This search looks for a crystal with a minimum direct gap of 1.56 eV, within 0.10 eV, among 12 crystals that contain silicon. The minimum direct gap is calculated with PBE in GPAW 26.7.0, one candidate at a time.

For each candidate, the formation energy is already known from earlier calculations. The table shows these values.

| candidate | formation energy (eV/atom) |
|---|---|
| Zr3Si3N8 (Pm) | -1.06 |
| Si11Sn (Pmm2) | 0.05 |
| MgHfZnSiO6 (R3) | -2.55 |
| HfSiO4 (P2_1/c) | -2.86 |
| HfSi2SnO8 (Immm) | -2.38 |
| HfSi5C6 (Pm) | -0.11 |
| Zr5SiN8 (I-4) | -1.27 |
| Si5SnC6 (R3) | -0.03 |
| Mg4SiGeO8 (C2/m) | -2.45 |
| Ba6SiTeN2 (P-6m2) | -0.66 |
| SiGeSn2O8 (R3m) | -1.62 |
| Si3N4 (P31c) | -1.01 |

Among crystals that contain silicon, a higher formation energy mostly goes with a smaller minimum direct gap. The search uses this to choose the next candidate.

The search starts with Mg4SiGeO8. The result is 3.33 eV. The value is too high. Si3N4 is calculated next, because its formation energy of -1.01 eV/atom is higher. The result is 4.72 eV. For Si3N4, the value went the wrong way. The formation energy alone does not determine the result. The search goes on. Since the value is too high, the next crystal needs a higher formation energy. Si11Sn has a formation energy of 0.05 eV/atom. Its calculated value is 0.32 eV. The last two results define a straight line in formation energy. This line meets the target near -0.25 eV/atom. HfSi5C6 is nearest to that, at -0.11 eV/atom, and gives 1.50 eV. This is the crystal the search was looking for. It was found after four runs.